Matching a required band gap across crystals of space group R3m that contain sulfur

We sought to identify which of 8 crystals of space group R3m that contain sulfur has a band gap of 1.690 eV, to within 0.070 eV, by calculating the band gap of one candidate at a time with PBEsol in the unnamed plane-wave code.

Prior calculations have established the formation energy of all the candidates, and we summarise them as follows.

| candidate | formation energy (eV/atom) |
|---|---|
| InCdSbS | −0.29 |
| Hg5Se2S3 | −0.20 |
| Zn2Cd5Se6S | −0.59 |
| Cu3AsSe3S | −0.15 |
| CuAg3Ge4P4S4 | −0.13 |
| VWCS | −0.43 |
| Mg2Zn3S5 | −1.05 |
| Cd5Se4S | −0.58 |

For crystals of space group R3m that contain sulfur, previous calculations indicate that those with a higher formation energy mostly have a smaller band gap, and the next candidate was chosen on this basis.

The search started with Hg5Se2S3, yielding 0.000 eV. The result lies below the target. The next candidate, Mg2Zn3S5, has a lower formation energy (−1.05 eV/atom) and gave 2.285 eV. Since the value was too high, Zn2Cd5Se6S was calculated next, its formation energy of −0.59 eV/atom being higher. The result was 0.558 eV. The search was therefore concluded without a match. The results, taken together with the guiding rule, place the formation energy of the sought crystal between −1.05 eV/atom and −0.59 eV/atom, whereas no remaining candidate lies in that interval. Of the crystals examined, Mg2Zn3S5 came nearest, with 2.285 eV.